# Locating a target density among crystals that contain tellurium

Among 8 crystals that contain tellurium, one with a density of 5.445 g/cm³ to within 0.100 g/cm³ is sought. Each candidate in turn is calculated with PBEsol in GPAW. The search can draw on the mean atomic mass of each candidate, already known and given in the table below.

| candidate | mean atomic mass (u) |
|---|---|
| Mg4TeSe2S (P3m1) | 51.9 |
| GeBi2Te2Se2 (I-4m2) | 129.1 |
| InCdBiTe (R3m) | 141.0 |
| NaAlTeS (Pmm2) | 52.4 |
| Ge2Sb2Te5 (P-1) | 114.1 |
| MgZn5Te6 (R3) | 93.1 |
| Cd4TeS3 (Pm-3m) | 84.2 |
| Zn4TeS3 (Cm) | 60.7 |

Since earlier results for crystals that contain tellurium mostly pair a higher mean atomic mass with a higher density, the candidates are chosen accordingly.

For InCdBiTe, the first candidate, the calculated density is 6.539 g/cm³. Too high a result calls for a lower mean atomic mass. The choice falls on Ge2Sb2Te5, whose mean atomic mass is 114.1 u, and it gives 6.400 g/cm³. The value exceeds the target, so the search moves to a lower mean atomic mass, taking MgZn5Te6 (93.1 u). Its result is 5.384 g/cm³. This crystal is therefore the one sought, and the search ends.